# Searching among crystals of space group R-3m for a wanted density

Which of 15 crystals of space group R-3m has a density of 2.4 g/cm³, within 0.2 g/cm³? We calculate the density one candidate at a time with LDA in SIESTA. For each candidate, the mean atomic mass is known in advance:

```
candidate   mean atomic mass (u)
MgZnSe2                     61.9
MgHfN2                      57.7
InAgSe2                     95.2
NiIrSi4                     60.5
CdSn2As2                    99.9
Zn2Al3InO8                  32.5
Sn2SeS                      87.1
SnTe                       123.2
Al4Ni                       33.3
TaGe                       126.8
Cu                          63.5
LiCu3O2                     38.3
TiNiSi4                     36.5
CaCN2                       20.0
TiSnN2                      48.6
```

The choice is guided by earlier results for crystals of space group R-3m, where a higher mean atomic mass mostly went along with a higher density. For MgZnSe2, the first crystal calculated, the density is 5.4 g/cm³. The last value is too high. A lower mean atomic mass points to CaCN2, at 20.0 u, which gives 2.4 g/cm³. The value is within the tolerance, so the search ends with this crystal after two runs.